The formation energy of crystals that contain tungsten: a targeted screening

The formation energy of 16 crystals that contain tungsten is to be calculated with optB88-vdW in CP2K, one candidate at a time, until one meets −0.5892 eV/atom within 0.0400 eV/atom.

The table below gives the mean nearest-neighbour distance of each candidate, taken from earlier calculations.

| candidate | structure | mean nearest-neighbour distance (Å) |
|---|---|---|
| WMo3S8 | Imm2 | 2.4268 |
| W2Mo2TeSe7 | Pm | 2.5776 |
| WSnSe2S2 | P3m1 | 2.5755 |
| V2WMoS8 | Pmm2 | 2.3770 |
| Ta2NbW3 | Cmm2 | 2.7644 |
| Re2W2TeSe7 | Pm | 2.5656 |
| TaWSeS3 | P3m1 | 2.4743 |
| PtW | P4/mmm | 2.7406 |
| Ta2W2TeSe7 | Pm | 2.5942 |
| NbWMo6 | Pmmm | 2.7529 |
| ReWS4 | Pm | 2.4181 |
| Zr3WTe8 | Imm2 | 2.8772 |
| WMo3Te7Se | Pm | 2.7618 |
| HfW2CN2 | P3m1 | 2.1742 |
| WSnTeSe3 | C2/m | 2.6430 |
| WTeS | R3m | 2.5523 |

Among crystals that contain tungsten, a larger mean nearest-neighbour distance has mostly gone with a higher formation energy in earlier results, which helped direct the search.

The first calculation, for V2WMoS8, yields −1.1117 eV/atom.

The value falls short of the target, so the next candidate has a larger mean nearest-neighbour distance. This is Ta2W2TeSe7, with 2.5942 Å, and it gives −0.6190 eV/atom.

This is the crystal that was sought, and the search ends here.